**A wanted refractive index at 589 nm with excitons among crystals of space group C2/m**

Which of 13 crystals of space group C2/m has a refractive index at 589 nm with excitons of 2.03, within 0.01? We calculate the refractive index at 589 nm with excitons with HSE06+BSE in VASP, one candidate at a time. Structure relaxation precedes these calculations and uses HSE06. The following list shows the mean atomic mass, known for all candidates.

\begin{tabular}{lr}
\hline
candidate & mean atomic mass (u) \\
\hline
Ca3V2O8 & 27 \\
La2ScAlO6 & 45 \\
V2Zn2O7 & 31 \\
SiO2 & 20 \\
Sc2Ge2O7 & 32 \\
Sc2InCu3O6 & 41 \\
NbAlO4 & 31 \\
ScAlGa2O6 & 31 \\
Ca3Nb2O8 & 33 \\
Y2ScAlO6 & 35 \\
Nb2O5 & 38 \\
Ta2O5 & 63 \\
Lu2ScAlO6 & 52 \\
\hline
\end{tabular}

Among crystals of space group C2/m, earlier results show that a higher mean atomic mass mostly goes with a higher refractive index at 589 nm with excitons. This guides the choice.

The first calculation treats V2Zn2O7 and yields 2.23.

The value is too high. Next comes SiO2, with a lower mean atomic mass of 20 u, and it gives 1.75.

From a straight line through the last two points, the target falls at a mean atomic mass of about 26 u. We take Ca3V2O8 (27 u), the nearest one left, and get 2.03.

The value falls within the tolerance, which makes this the crystal the search looks for.